The task is to find which of 11 crystals that contain strontium has a maximum zone-centre phonon frequency without LO shift of 172.0 cm⁻¹, within 20.0 cm⁻¹. We calculate the maximum zone-centre phonon frequency without LO shift one candidate at a time with PBE+D3(BJ) in the unnamed plane-wave code. We already know the volume per atom of each candidate from earlier calculations, listed here.

```
candidate	structure	volume per atom (Å³)
Sr2CaCu2Sb2O8	I4/mmm	14.1
SrPbPI	Pmm2	43.2
SrBiS2F	P4/nmm	22.6
SrPbAsI	Pmm2	45.2
Sr2CaCu2As2O8	I4/mmm	13.4
SrZrBr2O2	P4mm	20.2
SrO	P4/nmm	16.7
SrHgPBr	Pmm2	29.2
SrPbAsBr	Pmm2	42.2
SrIF	P4/nmm	26.3
SrSe2	I4/mmm	28.5
```

Within crystals that contain strontium, a larger volume per atom mostly means a lower maximum zone-centre phonon frequency without LO shift, as earlier results show. This trend steers the selection.

The search begins with SrZrBr2O2. Its maximum zone-centre phonon frequency without LO shift comes out at 520.9 cm⁻¹.

The result exceeds the target. We move to a larger volume per atom and take SrPbAsBr (42.2 Å³), which yields 180.2 cm⁻¹.

This crystal fits the target of 172.0 cm⁻¹, and the search stops here.